This section locates, by PBEsol calculations in ABINIT, the biaxial strain in the (11-20) plane for which the minimum direct gap of AlGaO3 (R32) equals 4.220 eV within 0.010 eV. Calculations are available only at -3.6, -2.4, -1.2 and 0 %.

The calculation at 0 %, the starting point, gives 4.082 eV. Starting from an extreme setting, the first run fell short of the target. With one side of the range excluded, −1.2 % was chosen next and gave 4.215 eV. With this, the search for 4.220 eV is complete after two runs.